Our goal is a crystal with a Debye temperature of 200.2 K, within 4.0 K, chosen from 9 crystals that contain iodine. The calculations use SevenNet-0+D3(BJ) in SevenNet 0.13.0, and we run them for one candidate at a time.

Before we begin, it helps to look at the mean nearest-neighbour distance of each candidate. The values come from earlier calculations and are shown below.

| candidate | structure | mean nearest-neighbour distance (Å) |
|---|---|---|
| CsPbI3 | cubic perovskite | 3.4118 |
| Sr2I2O | Cmmm | 2.8854 |
| CsSnI2Br | Imma | 3.2384 |
| CsSrI3 | cubic perovskite | 3.4466 |
| CsRbPtI6 | F-43m | 2.9845 |
| Bi4S4I3Cl | Pm | 2.7995 |
| Li6PIO5 | F-43m | 1.8761 |
| CsSnI3 | cubic perovskite | 3.3342 |
| NaMgHI2 | P2/m | 2.5936 |

Earlier calculations on crystals that contain iodine show a trend that guides our choice: crystals of this kind with a larger mean nearest-neighbour distance mostly have a lower Debye temperature.

Our first choice is Bi4S4I3Cl, and the calculation gives 127.7 K.

Too low. So the next pick has a smaller mean nearest-neighbour distance. NaMgHI2, with 2.5936 Å, gives 201.8 K.

This falls within the tolerance, so the search is complete after two runs, and this crystal is our answer.